Among 12 crystals that contain oxygen, we looked for one with a minimum direct gap of 6.51 eV, within 0.20 eV. The minimum direct gap was calculated with PBE+D3(BJ) in Quantum ESPRESSO, candidate by candidate. The geometries came from an earlier relaxation with PBE. The table below lists the known mean atomic mass of each candidate.

| candidate | structure | mean atomic mass (u) |
|---|---|---|
| In2O3 | C2/m | 56 |
| AlBi3O6 | R3 | 75 |
| Zn2SiSnO6 | R3 | 37 |
| Bi4PBrO4 | C2/m | 101 |
| SiO2 | I4_1/amd | 20 |
| NaAlO2 | R-3m | 20 |
| GeSnO4 | Pmn2_1 | 43 |
| CsLiH4SO5 | Cm | 21 |
| AuSn2SbO6 | Pmm2 | 65 |
| Lu2O3 | P-3m1 | 80 |
| GeSnO4 | Cc | 43 |
| Ga2O3 | C2/m | 37 |

Earlier results for crystals that contain oxygen showed a pattern. Those with a higher mean atomic mass mostly had a smaller minimum direct gap. This guided the choice.

A first calculation on Lu2O3 gave a minimum direct gap of 4.12 eV. That was too low. So a crystal with a lower mean atomic mass came next: GeSnO4 (Cc), with 43 u. It gave 2.75 eV. GeSnO4 (Cc) did not follow the rule. Its result moved away from the target. Mean atomic mass alone did not decide the outcome. We continued. To bring the value up, the next choice has a lower mean atomic mass: SiO2, at 20 u, giving 6.48 eV. That was within the tolerance, so this crystal was the one sought. No more crystals were tried.